At what biaxial strain in its plane does the film height of CrGeTe3 (single layer) come to 3.26 Å, within 0.01 Å? To answer this, we carried out MACE-MPA-0 calculations with MACE. The setting can take only the values 0, +1, +2 and +4 %, and no other values were available for the calculations.

The search begins at 0 %, with a result of 3.42 Å.

Because the first run was made at an extreme setting and its value came out too high, the search can move in one direction only. With +2 %, the result is 3.34 Å.

A straight line through the last two runs reaches the target at about +4.0 %. The nearest available setting is +4 %, which gives 3.26 Å.

This is within the tolerance of the target, and the search ends here.